**Locating a desired value of work function among films that contain antimony**

To find which of 12 films that contain antimony reaches a work function of 4.2 eV to within 0.1 eV, candidates were calculated in turn using PBEsol as implemented in the unnamed plane-wave code. Values of the mean nearest-neighbour distance from earlier calculations are available for all candidates and are given in the table.

<table>
<tr><th>candidate</th><th>crystal structure</th><th>film</th><th>mean nearest-neighbour distance (Å)</th></tr>
<tr><td>Fe2SbAs3(100)</td><td>–</td><td>10 Å, Sb at the surface</td><td>2.3431</td></tr>
<tr><td>Y2Mn2AlSb(010)</td><td>Amm2</td><td>7.9 Å</td><td>2.6244</td></tr>
<tr><td>Ti2GaPt2Sb(110)</td><td>I-42d</td><td>4.3 Å</td><td>2.5005</td></tr>
<tr><td>Ga5SbAs2P2(100)</td><td>Imm2</td><td>6.0 Å</td><td>2.4198</td></tr>
<tr><td>SrCaSb(100)</td><td>I4/mmm</td><td>7.2 Å</td><td>3.2443</td></tr>
<tr><td>K5Ba2Sb3(100)</td><td>I4/mmm</td><td>8.7 Å</td><td>3.4933</td></tr>
<tr><td>FeSbTe(001)</td><td>P2_1/c</td><td>11.7 Å</td><td>2.4591</td></tr>
<tr><td>LaAgSb2(100)</td><td>P4/nmm</td><td>6.6 Å</td><td>2.9412</td></tr>
<tr><td>Sr3Zn4Sb4(110)</td><td>Immm</td><td>6.6 Å</td><td>2.8074</td></tr>
<tr><td>SnSb(100)</td><td>I-4m2</td><td>5.9 Å</td><td>3.0568</td></tr>
<tr><td>SbO2(001)</td><td>C2/c</td><td>11.8 Å</td><td>1.9734</td></tr>
<tr><td>Al2GaBSb2As2(010)</td><td>Cm</td><td>6.0 Å</td><td>2.3173</td></tr>
</table>

Earlier results for films that contain antimony show that those with a larger mean nearest-neighbour distance mostly have a smaller work function, and this trend guided the choice.

1. For FeSbTe(001), the first crystal calculated, the work function is 4.6 eV.
2. Too high a value calls for a larger mean nearest-neighbour distance, so Y2Mn2AlSb(010), with 2.6244 Å, follows and gives 3.4 eV.
3. A straight line through the last two results puts the target at a mean nearest-neighbour distance of about 2.5142 Å. Of the remaining candidates, Ti2GaPt2Sb(110) comes closest with 2.5005 Å, and it gives 4.2 eV.

Its result meets the target of 4.2 eV within the tolerance, which identifies it as the crystal sought.